Locating a desired value of change in volume per atom among point defects in crystals that contain oxygen

Among 8 point defects in crystals that contain oxygen, a crystal with a change in volume per atom of 3.94 %, within 0.20 %, was sought by calculating the change in volume per atom of one candidate after another with r2SCAN in the unnamed plane-wave code. For each candidate, the distance to the site's neighbours had already been calculated. These values are as follows.

```
candidate,crystal structure,defect,mean distance to neighbours (Å)
Sr2ZnCu2S2O2,I4/mmm,10% Cl,2.997
PbO2,Pa-3,25% Ge,1.929
LaBi2IO4,P4/mmm,"Sn-doped, cell of 32 atoms",2.155
Zn3CdO4,P3m1,4.17% Al,1.807
VO2,P4_2/mnm,"C-doped, cell of 24 atoms",1.931
Ba4Zr3O10,I4/mmm,"Cs-doped, cell of 34 atoms",2.988
ZnAl2O4,spinel,25% Se,2.151
CaV2O5,Pmmn,"N-doped, cell of 32 atoms",1.594
```

Earlier results for point defects in crystals that contain oxygen show that those with a larger distance to the site's neighbours mostly have a larger change in volume per atom, and this trend guided the choice.

For N-doped CaV2O5, the first crystal calculated, the change in volume per atom is -0.15 %.

This is too low, so a crystal with a larger distance to the site's neighbours is taken next: ZnAl2O4 with 25% Se, with a distance to the site's neighbours of 2.151 Å. It gives 3.95 %.

Its result meets the target of 3.94 % within the tolerance, which identifies it as the crystal sought.